# A target elastic constant C33 among crystals of space group P4/nmm

Among 15 crystals of space group P4/nmm, I searched for one whose elastic constant C33 is 182.74 GPa to within 10.00 GPa. Each candidate was calculated separately with PET-OMAD-S in UPET 0.3.1. Earlier calculations provide the volume per atom for all candidates. I list them here.

\begin{tabular}{lr}
\hline
candidate & volume per atom (Å³) \\
\hline
CaAgTeF & 20.1 \\
SrHCl & 18.8 \\
WS3 & 28.5 \\
KMgSb & 31.1 \\
LiBeSb & 17.4 \\
MoO3 & 14.1 \\
CsMgBi & 37.3 \\
NbAlN & 13.0 \\
LiBe2SiGe & 13.9 \\
BaCuSF & 18.4 \\
VPdGe & 14.4 \\
BaAl2 & 28.0 \\
HfTaC2 & 11.5 \\
LiAl2Ag2 & 18.5 \\
NaInSi & 24.4 \\
\hline
\end{tabular}

For crystals of space group P4/nmm, earlier results show that a larger volume per atom mostly goes with a lower elastic constant C33, and I choose the next candidate on that basis. My first calculation was for BaAl2. It gave 45.54 GPa. The result is below the target. Next came SrHCl, with a smaller volume per atom of 18.8 Å³, which gave 56.10 GPa. Since the value falls short of the target, I took NbAlN, whose volume per atom is smaller at 13.0 Å³. The result was 178.00 GPa. That matches the target of 182.74 GPa within the tolerance, so this is the crystal I was after.